Which of the 11 crystals of space group P2/m reaches a Fermi velocity of 2.82 ×10⁵ m/s, within 0.20 ×10⁵ m/s? The candidates are calculated in turn with PBEsol, using VASP 6.6.1. The mean nearest-neighbour distance of each candidate is known from earlier calculations and is listed in the following table.

<table>
<tr><th>candidate</th><th>mean nearest-neighbour distance (Å)</th></tr>
<tr><td>NiIrRu2</td><td>2.619</td></tr>
<tr><td>Co2CuAg</td><td>2.547</td></tr>
<tr><td>WMo3</td><td>2.713</td></tr>
<tr><td>NbW3</td><td>2.746</td></tr>
<tr><td>Ti2RuMo</td><td>2.582</td></tr>
<tr><td>AlNiCu2</td><td>2.480</td></tr>
<tr><td>TiNb2Re</td><td>2.693</td></tr>
<tr><td>CrNiPdPt</td><td>2.625</td></tr>
<tr><td>Al2NiCu</td><td>2.525</td></tr>
<tr><td>TiTaMo2</td><td>2.695</td></tr>
<tr><td>MnFe2Co</td><td>2.405</td></tr>
</table>

Earlier results for crystals of space group P2/m show that those with a larger mean nearest-neighbour distance mostly have a higher Fermi velocity. This guides the choice of the next candidate. Starting with NiIrRu2, the Fermi velocity is found to be 3.87 ×10⁵ m/s. The value is above the target, which points to a smaller mean nearest-neighbour distance. Accordingly, Co2CuAg (mean nearest-neighbour distance 2.547 Å) is calculated and gives 2.95 ×10⁵ m/s. Since this is within the tolerance, this crystal is the one that was looked for.